### Finding the right biaxial strain in the (0001) plane for a chosen density in ZnSiN2 (P3m1)

The goal is a density of 4.915 g/cm³ for ZnSiN2 (P3m1), give or take 0.020 g/cm³. The question is what biaxial strain in the (0001) plane gets there. We use PBE+D3(BJ) calculations in CP2K to find out. Runs were possible at a fixed set of settings only. These were -2, -1, 0, +1 and +2 %.

The first run is at 0 %. It gives 4.772 g/cm³. The current value is too low. Here the physics helps, since stretching a crystal usually lowers its density. The next setting is therefore −2 %. It gives 4.928 g/cm³. That meets the target of 4.915 g/cm³, so the search is over.